Picking one of the crystals of space group P4/mmm that contain ruthenium by its density of states near the Fermi level

Using PBE in Elk, I went through 9 crystals of space group P4/mmm that contain ruthenium one at a time to find one with a density of states near the Fermi level of 0.908 states/eV per atom, allowing 0.020 states/eV per atom. All structures had been relaxed with PBEsol first, and the calculations here were done on those.

Here is the mean atomic mass for each candidate, which was known beforehand.

| candidate | mean atomic mass (u) |
|---|---|
| AlRu2Mo | 81 |
| NbRu2Mo | 98 |
| TiAlRu2 | 69 |
| NiRuSi4 | 45 |
| Be2PtRu | 79 |
| IrRu | 147 |
| NbIrRu2 | 122 |
| NiRuGe2 | 76 |
| TiTaRu2 | 108 |

Among crystals of space group P4/mmm that contain ruthenium, earlier results showed mean atomic mass and density of states near the Fermi level mostly rising together: a higher mean atomic mass usually meant a higher density of states near the Fermi level. This guided the choice.

The search began with AlRu2Mo, for which I got 0.644 states/eV per atom. The result was below the target, so the next candidate needed a higher mean atomic mass. I chose NbIrRu2 (122 u), which gave 0.913 states/eV per atom. That was within the tolerance of the target, so this crystal was the one I was looking for.